**LuPO4 (I4_1/amd): finding the pressure that gives a chosen lattice parameter a**

I looked for the pressure at which LuPO4 (I4_1/amd) has a lattice parameter a of 6.621 Å, allowing 0.009 Å either way, and used PBEsol in VASP 6.6.1 for every run. The settings are limited to 0, 3, 6 and 12 GPa, so any run has to use one of them.

The search began at 6 GPa, with a result of 6.699 Å.

The current value is too high. Pressure usually shortens the lattice parameters, so I chose 12 GPa as the next setting. It gave 6.623 Å. Since this lies within the tolerance, no further runs were needed. The search took two runs in total.